## Screening tellurium-doped crystals that contain arsenic by substitution energy

Which of 13 tellurium-doped crystals that contain arsenic has a substitution energy of 0.320 eV, to within 0.030 eV? The substitution energy is calculated with MACE-MPA-0 in MACE 0.3.16, one candidate at a time. From earlier calculations, the candidates have the following values of distance to the site's neighbours.

```
candidate   crystal structure                      defect  mean distance to neighbours (Å)
Al2SbAs                 P-4m2  Te-doped, cell of 32 atoms                           2.7538
In3SbAs2                I-4m2  Te-doped, cell of 30 atoms                           2.9342
ZnIn2SnAs4              I-42m  Te-doped, cell of 32 atoms                           2.8624
B6As                     R-3m  Te-doped, cell of 28 atoms                           2.1372
Al2InAsP2                P3m1  Te-doped, cell of 54 atoms                           2.7518
Cd3As2               P4_2/nmc  Te-doped, cell of 40 atoms                           3.0479
Ga4SbAsP2                 R3m  Te-doped, cell of 32 atoms                           2.6933
Ga4SbAs2P                 R3m  Te-doped, cell of 32 atoms                           2.7101
GaAlAs2                    Cm  Te-doped, cell of 24 atoms                           2.6905
AlGa7As8                   Pm  Te-doped, cell of 32 atoms                           2.7146
Ga2SbAs                 P-4m2  Te-doped, cell of 32 atoms                           2.7440
Ga5SbAs4                   Cm  Te-doped, cell of 30 atoms                           2.7301
Al2AsP                   P3m1  Te-doped, cell of 36 atoms                           2.6906
```

Earlier results for tellurium-doped crystals that contain arsenic show that those with a larger distance to the site's neighbours mostly have a lower substitution energy. This guides the choice here, though the rule is drawn from tellurium-doped crystals that contain arsenic only. Te-doped In3SbAs2 is calculated first and gives −0.203 eV. The result falls short. Choosing a smaller distance to the site's neighbours leads to Te-doped Ga4SbAsP2 (2.6933 Å), which gives 0.259 eV. On a linear estimate the target needs a distance to the site's neighbours of about 2.6615 Å. Among the remaining candidates, Te-doped GaAlAs2 is closest at 2.6905 Å. Its result is 0.317 eV. This is the crystal in question, and the search ends.